On the share of Se replaced by Te required for a given density of Zn2CdSe3 (P3m1)

The aim is to find the share of Se replaced by Te at which the density of Zn2CdSe3 (P3m1) equals 5.753 g/cm³, within a tolerance of 0.010 g/cm³. The calculations use Stillinger-Weber in LAMMPS. The set of settings at which calculations were possible is limited to 0, 33.3, 66.7 and 100 %.

The starting point is 0 %, for which the calculation returns 5.468 g/cm³. A value that is too low at an extreme setting leaves only one direction open. Accordingly, 33.3 % was examined next, and it gave 5.576 g/cm³. A linear estimate from the last two runs places the target near 88 %. The closest setting that can be used is 100 %, and there the value is 5.750 g/cm³. The target is thus reached within the tolerance, and the search ends here.

A summary of all runs, in the sequence in which they were made, is provided below.

```
share replaced (%)  density (g/cm³)
0                             5.468
33.3                          5.576
100                           5.750
```